# Search for the biaxial strain in the (0001) plane at which AlFeBi2O6 (R3) reaches a given volume per atom

At which biaxial strain in the (0001) plane does the volume per atom of AlFeBi2O6 (R3) reach 11.89 Å³, within 0.02 Å³? Calculations with PBEsol in VASP answer this. Runs are possible only at 0, +1, +2 and +3 %.

The first run, at 0 %, gives 11.73 Å³.

It is known that stretching a crystal usually gives it more volume. As the value so far is too low, +2 % is chosen next and yields 12.05 Å³.

A straight line through the last two runs reaches the target at about +1.0 %. The nearest available setting, +1 %, gives 11.88 Å³.

That is close enough to 11.89 Å³, and no further runs are made.